# Finding the biaxial strain in the (110) plane at which CuCl (zinc blende) reaches a set density

At which biaxial strain in the (110) plane does the density of CuCl (zinc blende) reach 3.938 g/cm³, within 0.005 g/cm³? I answer this with GFN1-xTB calculations in tblite 0.8.0. In this workflow I am limited to the settings -1.5, -0.75, 0, +0.75 and +1.5 %.

The run at -0.75 % comes first and gives 3.959 g/cm³. The value so far is too high. Since stretching a crystal usually lowers its density, I moved to 0 %, which gave 3.935 g/cm³.

With that, the target is met and no further runs are needed. If I interpolate between the runs, exactly 3.938 g/cm³ corresponds to roughly -0.094 %.